The task: find the biaxial strain in the (0001) plane at which NaLiTa2O4 (P-3m1) has a band gap of 1.400 eV, give or take 0.030 eV. Each trial is a PBE calculation run in ABINIT 10.8.3. For this exercise, a calculation can be done at -0.8, 0, +0.8 and +1.6 %, but not in between or beyond these values.

We start at 0 %. The result is 1.619 eV. Since the result is too high and one point says nothing about the trend, we also try +1.6 %. This gives 1.196 eV. The last two runs define a straight line that meets the target at around +0.83 %. At +0.8 %, the closest setting, we get 1.401 eV. That is within the tolerance of the target, so no further runs are needed.